The aim was to identify, among 10 crystals that contain niobium, a crystal whose density of states near the Fermi level is 0.812 states/eV per atom to within 0.030 states/eV per atom, with each candidate calculated in turn by LDA in SIESTA. The mean nearest-neighbour distance of each candidate is known from earlier calculations and is listed in the following table.

```
candidate  structure  mean nearest-neighbour distance (Å)
NbVSe4         P-6m2                                2.535
BaNaNb2O6     P4/mmm                                2.158
NbRu       CsCl type                                2.708
HfNbN         P4/nmm                                2.160
NbCu            R-3m                                2.695
Nb3Mo          Fm-3m                                2.784
KYNb2O6        I-42m                                2.102
NbGe2Sb          R3m                                2.633
Ta2NbN3           Cm                                2.196
NbPb2O4       I4/mmm                                2.125
```

In earlier results for crystals that contain niobium, crystals with a larger mean nearest-neighbour distance mostly had a higher density of states near the Fermi level as well, which guides the selection here.

The first candidate is BaNaNb2O6, with a calculated density of states near the Fermi level of 0.167 states/eV per atom. Since the result falls short of the target, we moved to a larger mean nearest-neighbour distance and calculated NbGe2Sb (2.633 Å), obtaining 0.607 states/eV per atom. The value lies below the target, and the next candidate, NbRu, has a larger mean nearest-neighbour distance of 2.708 Å. It yields 1.511 states/eV per atom. On a linear estimate from the two most recent results, the target corresponds to a mean nearest-neighbour distance near 2.650 Å. The closest remaining candidate is NbCu, at 2.695 Å. Its result is 0.825 states/eV per atom. With this result, the search has found the crystal it was looking for, after four runs.